Which of 10 crystals of space group P-3m1 has a bulk modulus of 260 GPa, within 8 GPa? The search answers this by calculating one candidate at a time with PET-OMAD-S in UPET.

The following table gives the mean nearest-neighbour distance of each candidate. The values come from earlier calculations.

| candidate | mean nearest-neighbour distance (Å) |
|---|---|
| Zr2MoN3 | 2.216 |
| Zr2RuN3 | 2.198 |
| CsAu3Se2 | 2.653 |
| Tl2PdSi2 | 2.604 |
| PdPtTe2 | 2.788 |
| Al3AsP2 | 2.523 |
| Cd3TeSe2 | 2.852 |
| YGa2N3 | 2.199 |
| ZnSn2S3 | 2.704 |
| Ge6SeS5 | 2.681 |

Among crystals of space group P-3m1, a larger mean nearest-neighbour distance mostly goes with a lower bulk modulus. The search uses this to pick candidates.

The search starts with Ge6SeS5. The result is 70 GPa. The target is higher than this. A smaller mean nearest-neighbour distance is needed. Zr2RuN3, with 2.198 Å, yields 258 GPa. The target of 260 GPa is reached within the tolerance. This crystal is the answer, found after two runs.